Choosing the biaxial strain in the (001) plane that gives SnPb4Se5 (I4/mmm) a wanted volume per atom

We want the biaxial strain in the (001) plane at which SnPb4Se5 (I4/mmm) has a volume per atom of 30.464 Å³, give or take 0.060 Å³. To find it we run SevenNet-0 calculations with SevenNet. What we have to work with is a fixed set of settings, namely -0.8, 0, +0.8 and +1.6 %.

Beginning at 0 %, the result is 29.653 Å³. The value so far is too low, and since stretching a crystal usually gives it more volume, the next setting to try is +1.6 %, which gives 30.480 Å³. This lands close enough to 30.464 Å³, so we are done after two runs.